Sought: a crystal among 10 crystals with the wurtzite structure whose elastic constant C44 is 43 GPa, within 4 GPa. The elastic constant C44 is obtained with PET-OMAD-S in UPET, for one candidate at a time. The following table lists the candidates together with their mean nearest-neighbour distance, taken from earlier calculations.

```
candidate,mean nearest-neighbour distance (Å)
GaSb,2.643
BN,1.559
LiBr,2.514
AlAs,2.456
GaBi,2.737
CdSe,2.633
MgSe,2.569
SiGe,2.393
InP,2.544
AlN,1.892
```

The choice was guided by earlier results for crystals with the wurtzite structure, in which the elastic constant C44 is mostly lower where the mean nearest-neighbour distance is larger. The first candidate is InP, and its elastic constant C44 comes out as 26 GPa. With the result too low, AlAs is taken next, as its mean nearest-neighbour distance of 2.456 Å is smaller. It gives 30 GPa. A crystal with a smaller mean nearest-neighbour distance is required, as the last value is too low. AlN, whose mean nearest-neighbour distance is 1.892 Å, yields 104 GPa. A straight line through the last two results puts the target at a mean nearest-neighbour distance of about 2.357 Å. Of the remaining candidates, SiGe comes closest with 2.393 Å, and it gives 40 GPa. The target 43 GPa is thereby met, so this crystal was taken as the one looked for.